**The maximum zone-centre phonon frequency without LO shift of LiNbO3 (R3c) as a function of biaxial strain in the (11-20) plane**

Our task is to find the biaxial strain in the (11-20) plane that brings the maximum zone-centre phonon frequency without LO shift of LiNbO3 (R3c) to 872.2 cm⁻¹, within 0.5 cm⁻¹. Each trial is a calculation with PBEsol, run in the unnamed plane-wave code. The choice is restricted. Runs are possible at -1, -0.5, 0, +0.5 and +1 %, and not at values in between.

The search begins at 0 %, and this run gives 876.0 cm⁻¹. The result is too high, but one point alone does not show the direction. A second run at −1 % gives 881.4 cm⁻¹. A linear estimate from the last two runs puts the target at about +0.70 %. The closest setting we can use is +0.5 %, and it gives 873.2 cm⁻¹. Still short of the target, we push on in the same direction. At +1 % the value is 870.6 cm⁻¹. No available setting meets the target. Between the neighbours +0.5 % and +1 % the result crosses 872.2 cm⁻¹, but both miss it by more than the tolerance. The nearer one is +0.5 %, which gives 873.2 cm⁻¹. Drawing a straight line between them, we would expect the target at about +0.69 %.